### Pressure as a means to set the product of resistivity and mean free path of Ca2N (R-3m)

At which pressure does the product of resistivity and mean free path of Ca2N (R-3m) reach 31.507 ×10⁻¹⁶ Ω m², within 0.200 ×10⁻¹⁶ Ω m²? We answer this with PBE calculations in SIESTA. The accessible settings are restricted to 0, 1, 2 and 3 GPa.

At 0 GPa, the result is 31.877 ×10⁻¹⁶ Ω m².

The first run, at an extreme setting, gave a value too high, so only settings on one side remain. 1 GPa is next and gives 31.094 ×10⁻¹⁶ Ω m².

Settings 0 GPa and 1 GPa are neighbours whose results enclose the target of 31.507 ×10⁻¹⁶ Ω m². Neither is within tolerance, so no setting qualifies. The closest result, 31.877 ×10⁻¹⁶ Ω m², comes from 0 GPa. A linear estimate places the target at about 0.5 GPa.